Here the task is to find the share of C replaced by Ge that brings the shear modulus of C (diamond) to 50.0 GPa, with a tolerance of 6.0 GPa. The runs are done with PBEsol in GPAW. Keep in mind that the only settings I am able to compute are 0, 25, 62.5, 75 and 100 %.

At 75 % I obtain 63.7 GPa. So far the result is too high, but one point alone does not show the direction. At 25 % I obtain 230.5 GPa. The direction was wrong, so I turn round and go to 100 %. This gives 47.7 GPa. This is near enough to 50.0 GPa, and the search is finished. Interpolated between the runs, the setting for exactly 50.0 GPa comes to about 96.4 %.